### Screening films that contain cadmium for a target band gap

There are 11 films that contain cadmium to choose from. The aim is a band gap of 1.8 eV, within 0.1 eV. Candidates are calculated one after the other with PBEsol in VASP. For each candidate, earlier calculations provide the mean nearest-neighbour distance. The table collects these values.

```
candidate          crystal structure                     film  mean nearest-neighbour distance (Å)
Cd2As2O7(110)                   C2/m                   16.4 Å                                 1.80
MgCd3O4(010)                    Amm2                    8.6 Å                                 2.03
MgCd2Te3(010)                   Imm2                    6.9 Å                                 2.76
Zn2CdSeS2(11-20)                P3m1                    5.9 Å                                 2.34
SrCd2SbAs(11-20)                   –   9 Å, As at the surface                                 2.82
Mg4CdO5(10-10)                     –  14 Å, Cd at the surface                                 1.98
Cd3TeSeS(010)                     Cm                    6.5 Å                                 2.56
Cd5Te2SeS2(11-20)                R3m                    6.5 Å                                 2.56
CdTe(110)                zinc blende                   11.5 Å                                 2.78
NaCd(010)                       Pmmn                    5.2 Å                                 3.08
La2CdRh2(100)                 P4/mbm                    7.6 Å                                 2.69
```

For films that contain cadmium, earlier results link mean nearest-neighbour distance and band gap. When the mean nearest-neighbour distance is larger, the band gap is mostly smaller. This guides the search.

Mg4CdO5(10-10) is the first candidate. It gives a band gap of 1.5 eV. The value lies below the target. So the next candidate should have a smaller mean nearest-neighbour distance. We take Cd2As2O7(110), whose mean nearest-neighbour distance is 1.80 Å. The result is 1.8 eV. The value meets the target of 1.8 eV. The search ends with this crystal.